Using PET-MAD-S 1.6 in UPET 0.3.1, I went through 11 crystals that contain sulfur one at a time to find one with a c-axis lattice thermal conductivity at 300 K of 11.66 W/(m K), allowing 0.30 W/(m K).

I started from the Debye temperature values that earlier calculations had produced for the candidates:

| candidate | elastic Debye temperature (K) |
|---|---|
| Zn3Cd3Se2S4 (P3m1) | 245.29 |
| ScBS3 (R-3c) | 462.88 |
| Mg3SeS2 (I-4m2) | 325.00 |
| Zn4Te2SeS (P3m1) | 261.06 |
| ZnBeS2 (P3m1) | 471.73 |
| Cd6SeS5 (P3m1) | 197.96 |
| Zn5Cd2S7 (R3m) | 295.37 |
| Mg3Zn3Se2S4 (P3m1) | 313.17 |
| MgZn4S5 (I-4m2) | 354.11 |
| Cd2SeS (P-4m2) | 190.66 |
| ZnHgS2 (P3m1) | 216.03 |

In earlier results for crystals that contain sulfur, the c-axis lattice thermal conductivity at 300 K was mostly higher when the Debye temperature was higher, which I used to pick the next candidate. First I calculated Cd6SeS5. Its c-axis lattice thermal conductivity at 300 K was 5.21 W/(m K). Too low, so I moved to a higher Debye temperature and tried Zn5Cd2S7, whose Debye temperature is 295.37 K. The result was 5.87 W/(m K). The result fell short, so the next pick was MgZn4S5, which has a higher Debye temperature (354.11 K). That gave 13.60 W/(m K). From a linear estimate based on the last two results, the target corresponded to a Debye temperature of roughly 339.37 K. The closest remaining candidate was Mg3SeS2, at 325.00 K, which gave 12.85 W/(m K). Since the value was too high, I went for Mg3Zn3Se2S4, with a lower Debye temperature of 313.17 K. It came out at 7.79 W/(m K). No untried candidate had a Debye temperature between 313.17 K and 325.00 K, which is where the results and the search rule placed the crystal we were after. I closed the search at that point. The closest value came from Mg3SeS2, at 12.85 W/(m K).